Which of 14 crystals of space group Pm that contain carbon had a volume per atom of 12.56 Å³, within 0.30 Å³? The volume per atom was calculated for one candidate at a time with PBEsol in GPAW.

The table gives the mean atomic mass of each candidate, known in advance.

```
candidate       mean atomic mass (u)
ScRh6Te2C2                     85.60
Si5Ge2C                        37.21
Si2Ge3Pb2C                     87.56
Si4GeSn2C5                     40.20
Si2Ge5C5                       39.95
Si5GeSnC5                      32.65
Si2Sn3C3                       56.04
ScRh6C2S2                      68.23
Si2Pb3C3                       89.23
Si3Ge2CN8                      25.26
Si6GeC                         31.64
GeSnPb3C3                     106.12
Si2Ge3C3                       38.76
Na6Mn2AsPC2O14                 23.14
```

Earlier results for crystals of space group Pm that contain carbon showed that those with a higher mean atomic mass mostly had a larger volume per atom, and this guided the choice. Si2Pb3C3 was calculated first. Its volume per atom came to 20.94 Å³. Since the value was above the target, Si3Ge2CN8 was tried next, with a lower mean atomic mass of 25.26 u. The result was 10.42 Å³. Joining the last two results with a straight line suggested a mean atomic mass near 38.27 u. Si2Ge3C3, at 38.76 u, was the nearest remaining choice and gave 13.73 Å³. A linear estimate from the last two results pointed to a mean atomic mass of roughly 33.99 u. The closest candidate left was Si5GeSnC5 (32.65 u), which gave 12.46 Å³. This crystal met the target, and the search ended there.